Our goal: tune the biaxial strain in the (100) plane until the volume per atom of W2Se3S (C2/m) comes to 20.719 Å³, to within 0.060 Å³. Each run is a MACE-MPA-0+D3(BJ) calculation done in MACE. The list of possible settings is short: 0, +1, +2 and +3 %. Nothing outside that list can be run.

We begin at 0 %, which gives 19.945 Å³. Here the physics tells us where to go: stretching a crystal usually gives it more volume. Our value is too low, so we step to +2 % and get 20.567 Å³. Closer, but not there yet. Going further, to +3 %, gives 20.887 Å³. The settings +2 % and +3 % are next to each other, and the target of 20.719 Å³ falls between their results. Neither is close enough. The better of the two is +2 %, giving 20.567 Å³. If we join the two results with a straight line, it reaches the target at about +2.5 %.